To determine the share of Cs replaced by K that gives Cs (bcc) a volume per atom of 108.19 Å³ (within 2.00 Å³), I performed calculations with SCAN in VASP. The available data are limited to the settings 0, 25, 50 and 75 %.

The run at 50 %, with which I began, gives 96.65 Å³.

The value is below the target, and a single run does not show which way to go. A second calculation at 25 % gives 106.95 Å³. With this result inside the tolerance, no further runs are needed. The search took two runs.